### Searching crystals that contain tungsten for a given density

To find which of 12 crystals that contain tungsten reaches a density of 5.5 g/cm³ (within 0.4 g/cm³), I calculated candidates one after the other using LAK in VASP 6.6.1. The mean atomic mass was already known for every candidate, as listed below.

```
candidate        mean atomic mass (u)
TaWC (P3m1)                    125.60
W3Mo2 (I4/mmm)                 148.68
W5Mo2N7 (P-6m2)                 86.37
V4WMoO16 (C2)                   33.62
VW (CsCl type)                 117.39
TiCu2AgW (I4mm)                 93.33
WSiGe (F222)                    94.85
Nb2W3 (I4/mmm)                 147.47
WMo3N2 (Imm2)                   83.28
Na2WO4 (spinel)                 41.97
TiNbW2C4 (Pmm2)                 69.56
ZrWN2 (P-6)                     75.77
```

For crystals that contain tungsten, previous results suggest that the mean atomic mass and the density mostly rise together. Candidates with a higher mean atomic mass should therefore have a higher density, and I chose on that basis.

Starting with WMo3N2, I got a density of 11.1 g/cm³. With the result too high, V4WMoO16 came next because of its lower mean atomic mass (33.62 u). It gave 4.2 g/cm³. The last two results, joined by a straight line, point to a mean atomic mass of about 42.98 u. Among those left, Na2WO4 is closest with 41.97 u. Its result was 5.2 g/cm³. Since this is within the tolerance, this crystal is the answer, found after three runs.